# Tuning the volume per atom of Zn4HgS5 (R3m) by strain along [1-100] under uniaxial stress

At which strain along [1-100] under uniaxial stress does the volume per atom of Zn4HgS5 (R3m) reach 21.413 Å³, within 0.009 Å³? This was determined by MACE-MPA-0 calculations in MACE. The setting may take the values -1, -0.5, 0, +0.5 and +1 % and no others.

The value obtained at 0 %, the starting point, is 21.457 Å³. So far the value is too high. It is known that stretching a crystal usually gives it more volume. The search therefore continues with -1 %, and the result is 21.372 Å³. A straight line through the last two runs reaches the target at about -0.52 %. The nearest available setting, -0.5 %, gives 21.415 Å³. The result is within the tolerance, so no further runs are needed. The search required three runs in total.